For In2TeSe (Fmmm), the biaxial strain in the (010) plane giving a volume per atom of 29.5 Å³ within 0.1 Å³ is located with SCAN+rVV10 calculations in VASP 6.6.1. Runs exist for -2.25, -1.5, -0.75 and 0 % and for no other setting.

The first run, at 0 %, gives 30.1 Å³. As stretching a crystal usually gives it more volume and the result so far is too high, the search moves to -0.75 %, giving 29.8 Å³. A linear estimate from the last two runs puts the target at about -1.50 %. The nearest setting available is -1.5 %, which gives 29.5 Å³. This meets the target within tolerance, which ends the search.